Which of these 13 crystals of four elements has a minimum direct gap of 3.62 eV, within 0.10 eV? We find out by calculating minimum direct gap for one candidate after another with PBEsol in VASP. From earlier calculations we already know the mean nearest-neighbour distance for every candidate. The table lists them.

```
candidate           mean nearest-neighbour distance (Å)
SrCaAsI (Pmm2)                                   2.9158
K6CuAuO2 (P-6m2)                                 2.7449
ZnGeSn2O6 (R3)                                   2.0712
ZrHf2SiO8 (I-4m2)                                1.8410
LaYAl2O6 (I-42m)                                 1.9930
ZrHfSn2O6 (R3m)                                  2.0617
Mg2Zn2Te3Se (Fmm2)                               2.5676
ZnCdBi4Se8 (C2)                                  2.6704
Sr2ZrSnS6 (P-3m1)                                2.6509
HfTiSn2O8 (C2/m)                                 2.0042
Sc3Al3Ga2P8 (Cmm2)                               2.4045
MgCd2HgTe4 (Pm)                                  2.7998
CsPH2O4 (P2_1/m)                                 1.4701
```

In crystals of four elements, the trend from earlier results is that the minimum direct gap is mostly smaller where the mean nearest-neighbour distance is larger. We'll let that guide the choice.

1. The first candidate is CsPH2O4, which gives 5.43 eV.
2. Since the result is above the target, we pick LaYAl2O6 with its larger mean nearest-neighbour distance of 1.9930 Å. That gives 3.61 eV.

This one meets the target of 3.62 eV within the tolerance, which makes it the crystal we were after.